**Screening crystals with the fluorite structure for a given lattice parameter a**

I went looking among 8 crystals with the fluorite structure for one with a lattice parameter a of 5.89 Å (tolerance 0.05 Å), running ABINIT with PBEsol on one candidate after another.

These are the candidates, each with its known mean atomic mass:

```json
[
  {"candidate": "TiH2", "mean atomic mass (u)": 17},
  {"candidate": "ScH2", "mean atomic mass (u)": 16},
  {"candidate": "PbF2", "mean atomic mass (u)": 82},
  {"candidate": "ZrH2", "mean atomic mass (u)": 31},
  {"candidate": "MoSi2", "mean atomic mass (u)": 51},
  {"candidate": "SiO2", "mean atomic mass (u)": 20},
  {"candidate": "CaF2", "mean atomic mass (u)": 26},
  {"candidate": "LiGa2", "mean atomic mass (u)": 49}
]
```

For crystals with the fluorite structure, previous results suggest that a higher mean atomic mass tends to mean a larger lattice parameter a, and I picked candidates accordingly.

I started with ZrH2, whose lattice parameter a came out at 4.76 Å. That was too low. I tried PbF2 next, with a mean atomic mass of 82 u, which is higher, and found 5.90 Å. So this is the crystal I was looking for, and I stopped after two runs.